This search targets a density of 4.11 g/cm³ (within 0.01 g/cm³) for MgScGaO4 (R3m) by varying the biaxial strain in the (0001) plane. All runs use SevenNet-l3i5 in SevenNet. For this question I was limited to -1.5, 0, +1.5 and +3 %.

I begin at +1.5 %, where I find 4.09 g/cm³. At this point my result was too low. It is known that stretching a crystal usually lowers its density, so the next setting I chose was 0 %, and it yielded 4.15 g/cm³. I end this search without a suitable setting. The target of 4.11 g/cm³ falls between the results of the neighbouring settings 0 % and +1.5 %, and both lie outside the tolerance. The better of them is +1.5 %, giving 4.09 g/cm³. A straight-line estimate between them puts the target near +1.0 %.